Selection of a crystal of prescribed volume per atom from crystals that contain phosphorus

We search 9 crystals that contain phosphorus for one with a volume per atom of 27.239 Å³ within 0.700 Å³, calculating volume per atom with PBE+D3(BJ) in CP2K 2026.2 for one candidate at a time. The mean atomic mass of each candidate is known beforehand and listed below.

```json
[
  {"candidate": "Ga3InAs2P2", "structure": "Amm2", "mean atomic mass (u)": 67.0},
  {"candidate": "AlPN2", "structure": "P-4m2", "mean atomic mass (u)": 21.5},
  {"candidate": "Al2Ga2Sb3P", "structure": "P3m1", "mean atomic mass (u)": 73.7},
  {"candidate": "Al5As3P2", "structure": "R3m", "mean atomic mass (u)": 42.2},
  {"candidate": "GaIn3Sb2P2", "structure": "Amm2", "mean atomic mass (u)": 90.0},
  {"candidate": "B2PN", "structure": "P-4m2", "mean atomic mass (u)": 16.7},
  {"candidate": "In5Sb3AsP", "structure": "R3m", "mean atomic mass (u)": 104.5},
  {"candidate": "Al2PN", "structure": "P-4m2", "mean atomic mass (u)": 24.7},
  {"candidate": "LiHgP", "structure": "half-Heusler", "mean atomic mass (u)": 79.5}
]
```

Earlier results for crystals that contain phosphorus show that a higher mean atomic mass mostly accompanies a larger volume per atom. This trend guides the choice of candidates. Starting with Al2PN, the volume per atom is 14.684 Å³. The result is too low. Next is a crystal with a higher mean atomic mass: Al2Ga2Sb3P, with 73.7 u. It gives 26.763 Å³. As this result lies within tolerance of the target value, this crystal is the one sought.